To find a crystal with a surface energy of 0.835 J/m², within 0.020 J/m², among 10 films that contain aluminium, the candidates are calculated successively with MACE-MPA-0+D3(BJ) in MACE. The table below lists the mean nearest-neighbour distance of each candidate, taken from earlier calculations.

```
candidate,crystal structure,film,mean nearest-neighbour distance (Å)
Al4GaAs5(100),I-4,4.5 Å,2.568
Al4SbAs3(010),Cm,10.3 Å,2.455
Al2Ga3As5(11-20),R3m,6.1 Å,2.433
AlGaO3(0001),R-3,8.9 Å,1.861
AlInCu2O4(010),C2/m,4.6 Å,1.865
GaAlP2(100),Pmn2_1,3.8 Å,2.304
Al3In3Sb2AsP3(10-10),P31m,18.9 Å,2.489
Al5GaAs4P2(010),Cm,18.0 Å,2.380
Al2GaAs2P(010),Imm2,18.0 Å,2.383
Al3Sb2As(11-20),P3m1,6.4 Å,2.533
```

For films that contain aluminium, earlier results suggest that a larger mean nearest-neighbour distance usually accompanies a lower surface energy, and the candidates are chosen with this in mind.

The first candidate is Al2GaAs2P(010), for which the surface energy comes out as 0.907 J/m². Being too high, this value points to a crystal with a larger mean nearest-neighbour distance. Al4SbAs3(010), with 2.455 Å, is calculated next and gives 0.828 J/m². With this value, the crystal meets the target of 0.835 J/m² and the search is complete after two runs.